Among 12 crystals of space group P3m1, one is sought whose density lies within 0.300 g/cm³ of 12.172 g/cm³. Candidates are calculated one after the other, using MACE-MPA-0 in MACE 0.3.16. The table below gives the known mean atomic mass of every candidate.

```
candidate    mean atomic mass (u)
GaIn2Sb2As                    103
In3Sb2N                       100
Mg6TeS5                        36
Nb3W2Mo                       124
AlIn5As2P4                     73
Al2GaPt2                      103
Zn3Te2Se                       88
GaInN2                         53
Co5Pd3SiGe3                    72
TiWN                           82
YGaP2                          55
CdHg2Se3                      125
```

For crystals of space group P3m1, the mean atomic mass and the density mostly rise together. Earlier results show this. The choice of the next candidate follows it. The first run is for Al2GaPt2. Its density is 10.465 g/cm³. Too low. Nb3W2Mo is chosen next for its higher mean atomic mass of 124 u. The result is 12.124 g/cm³. The search ends with this crystal, after two runs. Its result is within the tolerance.